## Maximum zone-centre phonon frequency without LO shift among crystals of space group P4/mmm

Out of 8 crystals of space group P4/mmm, which one has a maximum zone-centre phonon frequency without LO shift of 122.54 cm⁻¹ (within 20.00 cm⁻¹)? To find out, we calculated the maximum zone-centre phonon frequency without LO shift for the candidates one after the other, using PET-OMAD-S in UPET.

The table below lists the volume per atom of each candidate, taken from earlier calculations.

| candidate | volume per atom (Å³) |
|---|---|
| CsKPb2I6 | 48.48 |
| ZnNi | 11.48 |
| Ba2VInO6 | 13.50 |
| ZrHfC2 | 12.49 |
| LaZnPt2 | 18.65 |
| NbAlRu2 | 14.35 |
| InPt5P | 15.51 |
| AlSn3 | 23.87 |

Among crystals of space group P4/mmm, earlier results show that a lower maximum zone-centre phonon frequency without LO shift is mostly found where the volume per atom is larger. This guided our choice. We started with InPt5P, which gives 341.25 cm⁻¹. This is too high, so next we tried a crystal with a larger volume per atom: AlSn3, whose volume per atom is 23.87 Å³. It gives 189.26 cm⁻¹. This is higher than we want, so we went to CsKPb2I6, whose volume per atom of 48.48 Å³ is larger. We get 119.02 cm⁻¹. This matches 122.54 cm⁻¹ within the tolerance, so the search is over.